Finding the strain along [001] under uniaxial stress at which TaNbC2 (Cm) reaches a wanted uniaxial stress

Using the unnamed code with PBEsol, we search for the strain along [001] under uniaxial stress at which the uniaxial stress of TaNbC2 (Cm) equals −3.70 GPa, allowing 0.50 GPa. Runs can be performed at -1, -0.5, +0.5 and +1 %, but not at any intermediate setting.

Starting at −1 %, we obtain −4.98 GPa. The value we have is too low, and more stretching needs more tensile stress. This places the next run at +0.5 %, which returns 2.40 GPa.

With the target between the values at −1 % and +0.5 %, we run at −0.5 % and get −2.46 GPa. Between the neighbouring settings −1 % and −0.5 % the result passes through −3.70 GPa, yet neither run falls within the tolerance. Of the two, −0.5 % is closer, giving −2.46 GPa. Interpolating linearly, we expect the target at roughly −0.75 %.